To find the pressure that gives Sn (I4_1/amd) a phonon-limited resistivity at 300 K of 7.2 μΩ cm (within 0.2 μΩ cm), we ran a series of PBEsol calculations in the unnamed code. For this question, the choice is limited to 0, 2, 4, 6 and 8 GPa, since those are the only settings at which runs are possible.

At 8 GPa, the result is 5.9 μΩ cm. Starting from an extreme setting, the first result was too low. Settings on that side are exhausted by definition, so we move inward to 6 GPa. The result there is 6.5 μΩ cm. Fitting a straight line to the last two runs gives about 3.7 GPa. The nearest available setting, 4 GPa, yields 7.3 μΩ cm. This is acceptably close to the target of 7.2 μΩ cm, so the search is complete.

All of the runs discussed so far are summarised below, in the order in which they were performed.

```
pressure (GPa)	resistivity from phonons at 300 K (μΩ cm)
8	5.9
6	6.5
4	7.3
```